We want to find the pressure at which NiCuRu (Imm2) has a Fermi velocity of 2.106 ×10⁵ m/s, give or take 0.004 ×10⁵ m/s. To find it, we run WC calculations in Elk 10.4.9. The atomic positions and cell shapes were relaxed in advance, using r2SCAN. The available settings are limited to 0, 2.5, 5, 7.5 and 10 GPa.

We start at 0 GPa and get 2.048 ×10⁵ m/s. The first run already used a setting at one end of the range, and its result came out too low. That leaves only the settings on one side, so the next run uses 2.5 GPa, which gives 2.069 ×10⁵ m/s. A straight line through the last two runs reaches the target at about 6.9 GPa. The nearest setting available is 7.5 GPa, which gives 2.109 ×10⁵ m/s. That is within the tolerance, so the search ends here.

The following table gathers every run described so far, listed in the order they were made.

| pressure (GPa) | mean Fermi velocity (×10⁵ m/s) |
|---|---|
| 0 | 2.048 |
| 2.5 | 2.069 |
| 7.5 | 2.109 |